Search for the strain along [010] under uniaxial stress that yields a specified transverse strain in Sn2SeS3 (Pmc2_1)

For Sn2SeS3 (Pmc2_1), the strain along [010] under uniaxial stress is sought at which a transverse strain of 0.6 % is obtained, with a tolerance of 0.1 %. All runs were carried out with SevenNet-0+D3(BJ) in SevenNet. Only the settings -2, -1, +1 and +2 % could be sampled in the runs.

The initial run is performed at +1 % and gives -0.3 %.

It is known that a crystal that is stretched in one direction usually shrinks across it. With the value so far too low, -2 % was therefore calculated next, giving 0.6 %. This result meets the target within the tolerance. The search was accordingly concluded, two runs having been made in all.